Among 12 crystals of space group I-42d, which one has a longitudinal speed of sound of 3.99 km/s, within 0.20 km/s? PBEsol calculations in VASP 6.6.1 are run for one candidate at a time.

The table below gives the volume per atom of every candidate. These values come from earlier calculations.

| candidate | volume per atom (Å³) |
|---|---|
| LiPN2 | 9.30 |
| MgTiN2 | 12.39 |
| ZnGeP2 | 19.71 |
| BeGeN2 | 9.19 |
| NaGaS2 | 22.43 |
| AgBO2 | 9.14 |
| InAgSe2 | 27.31 |
| SiS2 | 21.65 |
| ZnSnP2 | 22.30 |
| TlCuSe2 | 25.17 |
| Zn2GeO4 | 12.07 |
| Mg2TeSe | 29.55 |

For crystals of space group I-42d, earlier results indicate that the longitudinal speed of sound is mostly lower where the volume per atom is larger. The search uses this to decide which candidate to try.

1. Starting with AgBO2 gives a longitudinal speed of sound of 6.84 km/s.
2. That is too high. So the next candidate has a larger volume per atom: ZnGeP2, with 19.71 Å³. It gives 6.00 km/s.
3. Too high, so the search moves to a larger volume per atom. InAgSe2 has 27.31 Å³ and gives 3.56 km/s.
4. By a straight line through the two latest results, the target lies near a volume per atom of 25.97 Å³. TlCuSe2 is closest among the rest, at 25.17 Å³, and gives 3.41 km/s.
5. The result for TlCuSe2 moved away from the target, against the rule of thumb. So the volume per atom is not all that counts. The search goes on. As the value fell short of the target, NaGaS2, whose volume per atom is smaller at 22.43 Å³, was calculated next and gave 4.18 km/s.

This is the crystal searched for. The search ends.